For ZrHf2TiN4 (P2/m), the biaxial strain in the (100) plane giving a volume per atom of 10.76 Å³, to within 0.03 Å³, was sought through a series of calculations with PBEsol in VASP 6.6.1. Only the settings -2, -1, 0, +1 and +2 % were open to calculation.

The first run, at -1 %, gave 10.89 Å³. The result up to this point was too high. Because stretching a crystal usually gives it more volume, the setting was changed to -2 %. This gave 10.76 Å³. This was within the tolerance, and the search ended.